At what biaxial strain in the (11-20) plane does the maximum zone-centre phonon frequency without LO shift of GaN (wurtzite) come to 827.22 cm⁻¹, within 7.00 cm⁻¹? This is settled by calculations with Tersoff in LAMMPS 22 Jul 2025. Runs could be performed at -3.6, -2.4, -1.2 and 0 % and at no other settings.

The search starts at 0 %, which gives 787.83 cm⁻¹. The value from the first run, made at an extreme setting, lies below the target. With the search thus confined to one side, -2.4 % follows and gives 823.52 cm⁻¹. This is close enough to the target, and two runs suffice.